The aim is to find, among 12 crystals that contain iron, a crystal whose volume per atom is 9.42 Å³ to within 0.40 Å³. Each candidate is calculated in turn with PBE using the unnamed code.

For all candidates the mean atomic mass is known in advance, as shown in the following table.

<table>
<tr><th>candidate</th><th>structure</th><th>mean atomic mass (u)</th></tr>
<tr><td>Fe4Ni4H</td><td>P4/mmm</td><td>51.0</td></tr>
<tr><td>FeNi3</td><td>P6/mmm</td><td>58.0</td></tr>
<tr><td>FeNi3</td><td>Cu3Au type</td><td>58.0</td></tr>
<tr><td>FePt2</td><td>P-6m2</td><td>148.7</td></tr>
<tr><td>Cd2Fe</td><td>cubic Laves</td><td>93.6</td></tr>
<tr><td>FeO</td><td>CsCl type</td><td>35.9</td></tr>
<tr><td>RbFe2As2</td><td>I4/mmm</td><td>69.4</td></tr>
<tr><td>FeCo2</td><td>P-6m2</td><td>57.9</td></tr>
<tr><td>Fe3Co2</td><td>P6_3/mmc</td><td>57.1</td></tr>
<tr><td>Fe2Si</td><td>P-3m1</td><td>46.6</td></tr>
<tr><td>Al4FeCo3</td><td>P4/mmm</td><td>42.6</td></tr>
<tr><td>FeS2</td><td>Pa-3</td><td>40.0</td></tr>
</table>

The choice of candidates is guided by earlier results for crystals that contain iron, in which a higher mean atomic mass has mostly gone together with a larger volume per atom. First up is FeNi3 (P6/mmm), with a result of 12.08 Å³. Being too high, this calls for a candidate with a mean atomic mass that is lower. FeO, at 35.9 u, gives 9.31 Å³. Since this meets the target value 9.42 Å³, the search is finished.